**Finding the biaxial strain in the (10-10) plane that gives AlN (wurtzite) the wanted minimum direct gap**

So here's the problem: for AlN (wurtzite), what biaxial strain in the (10-10) plane gives a minimum direct gap of 4.326 eV, to within 0.008 eV? We'll work it out with PBEsol+D3(BJ) calculations in GPAW 26.7.0. The set of possible runs is limited to -3.6, -2.4, -1.2 and 0 %.

The first run, at 0 %, gives 4.198 eV. So the opening run was at the edge of the range, and it gave too low a value. There is no room to go further out, which means every remaining candidate is on one side. We take -2.4 % next and get 4.325 eV. So the result falls within the tolerance, and the search is finished after two runs.